We want the mean nearest-neighbour distance of Al3CuIr (P3m1) at 2.4746 Å, within 0.0040 Å. Calculations with PBE in CP2K 2026.2 tell us which biaxial strain in the (10-10) plane achieves this. Here the calculation accepts only a few settings, namely -3.6, -2.4, -1.2 and 0 %.

A first calculation at 0 % gives 2.4972 Å. The last value is too high, and stretching a crystal usually moves its atoms apart. So we step to -1.2 %, where the calculation returns 2.4745 Å. That meets the target: at -1.2 % the value is 2.4745 Å.